Which of 9 crystals that contain titanium has a transverse speed of sound of 2.381 km/s, within 0.060 km/s? We calculate the transverse speed of sound one candidate at a time with PET-OMat-S in UPET 0.3.1.

The table below lists the mean nearest-neighbour distance of each candidate from earlier calculations.

| candidate | mean nearest-neighbour distance (Å) |
|---|---|
| TiAl2Ag (Heusler) | 2.7713 |
| ZrTi3Si2Ge2 (Pm) | 2.5596 |
| Ca2TiVO6 (P4/mmm) | 2.0876 |
| TiVO4 (Pc) | 1.9002 |
| TiZn2 (cubic Laves) | 2.6702 |
| Ti3Ga (I4/mmm) | 2.7695 |
| TiNb2N3 (P4/mmm) | 2.1681 |
| TiTaAlMo (F-43m) | 2.7777 |
| TiTaIr2 (P4/mmm) | 2.7127 |

For crystals that contain titanium, earlier results link a larger mean nearest-neighbour distance to a lower transverse speed of sound in most cases, and we pick candidates accordingly.

First comes TiZn2, with a result of 3.138 km/s. The result is too high. Next comes TiTaAlMo, whose mean nearest-neighbour distance is larger at 2.7777 Å, and it yields 2.136 km/s. Fitting a straight line to the last two results gives about 2.7514 Å for the mean nearest-neighbour distance. The closest candidate left is Ti3Ga (2.7695 Å), which yields 3.159 km/s. This is too high, so we move to a crystal with a larger mean nearest-neighbour distance: TiAl2Ag, with 2.7713 Å. It gives 2.368 km/s. This crystal meets the target of 2.381 km/s, so the search ends after four runs.